# A screen of crystals that contain selenium for a given longitudinal speed of sound

The task is to find a crystal with a longitudinal speed of sound of 2.9 km/s, within 0.1 km/s. There are 15 crystals that contain selenium to choose from. We calculate them one by one with PET-OMat-S in UPET.

We start from the mean atomic mass, which is known for all candidates:

```
candidate,structure,mean atomic mass (u)
AlSnAsSe,P4/mmm,74.90
Hg4SeS3,Pmm2,122.19
Cd5TeSe3S,Pm,95.86
Ti3SeS2,P-6m2,47.78
Mg5Se2S3,R3m,37.56
GeSn2Te2Se,P3m1,107.37
RuSe2,Pa-3,86.34
Mg3TeSeS,P3m1,51.92
In2CuAgSe2S2,P-4,77.89
CdHg5Te2Se2S2,C2,132.72
K3BaSe2I,P4/mmm,77.07
Mg5Cd2Se7,Immm,64.22
K3BaSe2Cl,P4/mmm,64.00
Mg3HgGe2Se8,C2,75.04
TiCrSe2,P-3m1,64.45
```

Earlier results hold a useful hint for crystals that contain selenium. Those with a higher mean atomic mass tend to have a lower longitudinal speed of sound. So the mean atomic mass guides the search. The first candidate is In2CuAgSe2S2. Its longitudinal speed of sound comes out as 3.9 km/s. The value is above the target. Next comes Cd5TeSe3S, whose mean atomic mass is higher at 95.86 u. The result is 3.5 km/s. A linear estimate through the two most recent results gives a mean atomic mass of about 122.81 u. Of the candidates still available, Hg4SeS3 lies nearest at 122.19 u, and its result is 3.1 km/s. This is too high. So we pick a crystal with a higher mean atomic mass: CdHg5Te2Se2S2, with 132.72 u. It gives 2.9 km/s. So this is the crystal we were looking for.